## ScSb (rock salt): finding the right share of Sb replaced by As for a target Young's modulus

Here's the question. At what share of Sb replaced by As does the Young's modulus of ScSb (rock salt) reach 105.7 GPa, within 2.0 GPa? We answer it with PET-OMAD-S calculations in UPET. The choices are 0, 25, 50, 75 and 100 %. Those are the only settings we can run.

At 25 %, the result is 98.8 GPa. That's our starting point.

The value is too low. To see which way it moves, we need a second run. At 75 % it's 111.6 GPa.

Draw a straight line through the last two runs. It hits the target at about 52 %. The nearest setting we can use is 50 %. There we get 106.9 GPa.

That is close enough to 105.7 GPa. The search is done after three runs.